For SnSe (single layer), the aim is a band gap of 0.788 eV, within 0.010 eV, by adjusting the biaxial strain in its plane. Each run is calculated with PBEsol in VASP 6.6.1. Calculations are available only at -2, -1, 0, +1 and +2 %.

Starting at +2 %, the result is 0.914 eV. The first run, at the extreme end of the available settings, gives a value above the target, so only the settings on one side remain. The next is +1 %, which gives 0.793 eV. The result meets the target of 0.788 eV within the tolerance, so the search stops here.